Which strain along [111] under uniaxial stress puts the uniaxial stress of ZnS (zinc blende) at 0.9 GPa, allowing 0.2 GPa either way? Runs with PBEsol in VASP provide the answer. The calculations could be run only at -1.5, -0.75, +0.75 and +1.5 %.

The first run, at +1.5 %, gives 1.8 GPa. The result is too high. Basic physics says that more stretching needs more tensile stress. This makes -0.75 % the sensible next setting. It returns -0.9 GPa. Following a straight line through the last two points leads to about +0.75 %. The nearest setting on offer is +0.75 %, and it yields 0.9 GPa. It lies within the tolerance of the target. No further run is needed.